SiSnC2 (P6_3mc): determination of the biaxial strain in the (0001) plane that yields a specified band gap

The target is a band gap of 1.637 eV ± 0.010 eV for SiSnC2 (P6_3mc). The biaxial strain in the (0001) plane is varied, and each setting is evaluated with G0W0@PBE in VASP 6.6.1. Prior to these calculations, the structures had been relaxed using PBE. The runs are restricted to the settings -2.4, -1.6, -0.8 and 0 %.

An initial calculation at 0 % resulted in 1.697 eV. A value that was too high was obtained with the first run, which used an extreme setting. Settings on one side only are left to be tried. -0.8 % was run next and yielded 1.634 eV.

This is within the tolerance of the target, and the search was ended after two runs. Interpolation between the runs indicates that exactly 1.637 eV would be reached at about -0.762 %.